Calculations with LDA in GPAW are used to determine the pressure at which LaAgSb2 (P4/nmm) attains a lattice parameter a of 4.311 Å, to within 0.005 Å. Only the settings 0, 2, 4 and 8 GPa are open to calculation, which means that the value in question has to be located within this fixed set.

We begin at 0 GPa, where the calculation gives 4.339 Å. It is known that pressure usually shortens the lattice parameters. With the current value too high, this fixes the side on which the search must continue, and the run with 2 GPa returned 4.313 Å. That is close enough to 4.311 Å, so no further run is needed.